Using PBE in VASP, we calculate the volume per atom of 12 crystals that contain zinc, one at a time, until we find one at 28.987 Å³ within 0.700 Å³.

The mean atomic mass of the candidates is already available and is listed here.

```
candidate     structure  mean atomic mass (u)
ZnAl3GaCdO8         P-1                  32.6
Zn3CdTe3S            Pm                  90.4
Zn2NiPt            Pmmm                  96.1
LiYZn6P5           I4mm                  49.5
MnZnTeO            P3m1                  66.0
Zn2AlFe20C6       Fm-3m                  46.4
Zn8Te3Se4S         P3m1                  78.4
KYZn6P5            I4mm                  51.9
Zn2Hg3Pb3Se8       Cmm2                 124.1
Zn4Ni5Si         P4/mmm                  58.3
Zn4GaInO7      P6_3/mmc                  42.9
SrZn2Ga2         P4/nmm                  71.6
```

Earlier results for crystals that contain zinc show that those with a higher mean atomic mass mostly have a larger volume per atom as well. We use this to guide the choice among the candidates. The first candidate is LiYZn6P5, and its volume per atom comes out at 18.794 Å³. We are too low, which points to a crystal with a higher mean atomic mass. With 90.4 u, Zn3CdTe3S fits, and it gives 28.538 Å³. This is the crystal that meets the target, found after two runs.